## Searching among crystals that contain carbon for a target density

In this section I try to find which of 9 crystals that contain carbon has a density of 8.48 g/cm³ to within 0.20 g/cm³, calculating the density of one candidate after another with SevenNet-l3i5 in SevenNet.

The mean atomic mass of every candidate is already known and is listed in the table below.

| candidate | structure | mean atomic mass (u) |
|---|---|---|
| TaGaC2 | P6_3mc | 68.67 |
| HfNbSiC | R3m | 77.87 |
| Hf2TiCN2 | P3m1 | 74.15 |
| Ti2WMoC4 | C2/m | 52.95 |
| TiMoSnC | Pmm2 | 68.63 |
| Zr2Ti2C3N | R-3m | 41.03 |
| ZrTiC2 | R-3m | 40.78 |
| HfTiC2 | R-3m | 62.59 |
| Nb3Al2W3C4 | P3m1 | 77.69 |

Among crystals that contain carbon, previous results suggest that when the mean atomic mass is higher, the density is mostly higher too, so this relation was used to select candidates.

The first candidate is Hf2TiCN2, whose density comes out as 10.83 g/cm³. Because the last result is too high, Ti2WMoC4 was taken next, as its mean atomic mass of 52.95 u is lower, and the calculation gives 8.53 g/cm³. That is within the tolerance, which identifies this crystal as the one being searched for.